Goal of this search: an in-plane stress of -7.682 GPa for Ta3Nb2C5 (C2/m), with a tolerance of 1.000 GPa. The setting varied is biaxial strain in the (010) plane. Calculations use PET-OMat-S in UPET. For this search, the available settings are -2.4, -1.2, +1.2 and +2.4 %. Values in between cannot be calculated.

We start at -2.4 %. The result is -15.137 GPa. We know that more stretching needs more tensile stress. The current value is too low. This points to -1.2 % as the next setting. The result is -7.295 GPa. Target reached: -1.2 % gives -7.295 GPa. The search needed two runs.